The task: find, among 13 crystals of space group I4/mmm, a crystal whose c-axis phonon-limited resistivity at 300 K is 61 μΩ cm, within 2 μΩ cm. Each candidate gets its own r2SCAN calculation in the unnamed code.

The table lists the Drude plasma energy of every candidate, taken from earlier calculations.

```
candidate,Drude plasma energy (eV)
V3Cu2,3.9
Ta2V,7.1
Ta3Mo2,7.1
TaMo2,7.0
TaSi2,5.9
Ag3Pd,7.4
CuPt3,5.0
Ni3Sn,5.2
CuPd2,6.3
SrPd2Ge2,5.4
Ta3Pd2,5.1
NiCu3,6.2
MgZr3,2.3
```

Earlier results on crystals of space group I4/mmm point to a trend: where the Drude plasma energy is higher, the c-axis phonon-limited resistivity at 300 K is mostly lower. This trend guides the choice.

First we calculate Ag3Pd, which gives a c-axis phonon-limited resistivity at 300 K of 2 μΩ cm. The value is too low. Next comes V3Cu2, whose Drude plasma energy of 3.9 eV is lower, and it gives 61 μΩ cm. This is the crystal we are looking for, so the search stops here.